# Finding the pressure that gives HfPtTe2Se2 (P2/m) a chosen lattice parameter b

The lattice parameter b of HfPtTe2Se2 (P2/m) is to be brought to 3.8325 Å, within 0.0040 Å, by a suitable choice of pressure. The calculations use r2SCAN+D3(BJ) in the unnamed code. The choice is limited to 0, 1, 2 and 4 GPa, since these are the only settings at which runs can be made.

The result of the first run, at 0 GPa, is 3.8423 Å.
Here the value is too high, and pressure usually shortens the lattice parameters. This points to 2 GPa as the next setting, which yields 3.8069 Å.
A linear estimate from the last two results places the target near 0.6 GPa, so the next run is at 1 GPa, the closest setting. It gives 3.8238 Å.
No setting reaches the target of 3.8325 Å. The neighbouring settings 0 GPa and 1 GPa give results on either side of it, but neither lies within the tolerance. The closer of the two is 1 GPa, with 3.8238 Å. A straight line between the two results crosses the target at about 0.5 GPa.